Among 9 crystals of space group I4/mmm, which one reaches a Young's modulus of 441.1 GPa, within 20.0 GPa? Candidates are calculated one by one with PBEsol in the unnamed plane-wave code.

Based on earlier calculations, the candidates have the following volume per atom:

```
candidate	volume per atom (Å³)
ThAl8Pd4	16.22
K2Na3F5	15.28
Fe2NiPt5	13.83
Th2BiN2	22.57
K2Na3I5	37.17
Ta3NbC4	10.96
Sr2SiO4	11.86
K2Na3Br5	29.99
K2Na3Cl5	25.72
```

Going by earlier results for crystals of space group I4/mmm, those with a larger volume per atom mostly have a lower Young's modulus. This guides which one to try. I began with Ta3NbC4 and got a Young's modulus of 573.2 GPa. With the last result too high, ThAl8Pd4 follows (volume per atom 16.22 Å³, which is larger), and it gives 189.3 GPa. Drawing a straight line through the last two points, the target sits near a volume per atom of 12.77 Å³. The closest remaining candidate is Sr2SiO4 at 11.86 Å³, which gives 210.7 GPa. Unfortunately the search came up empty. What I have so far, combined with the rule used to pick candidates, says the wanted volume per atom lies between 10.96 Å³ and 11.86 Å³. None of the untried candidates falls in that range. Closest was Ta3NbC4, at 573.2 GPa.